Finding the strain along [111] under uniaxial stress at which WO3 (ReO3 type) reaches a given volume per atom

The target is a volume per atom of 14.016 Å³ for WO3 (ReO3 type), within 0.009 Å³, and the setting to find is the strain along [111] under uniaxial stress. The runs used PBE in GPAW 26.7.0. The setup allows runs at -2.4, -1.2, 0, +1.2 and +2.4 % and at no other settings.

At -2.4 %, the first run gives 13.923 Å³. The value so far is too low. Since stretching a crystal usually gives it more volume, the next run was 0 %, which gave 14.017 Å³. This lies within the tolerance of the target, which ends the search. Interpolated between the runs, the value 14.016 Å³ falls at about -0.03 %.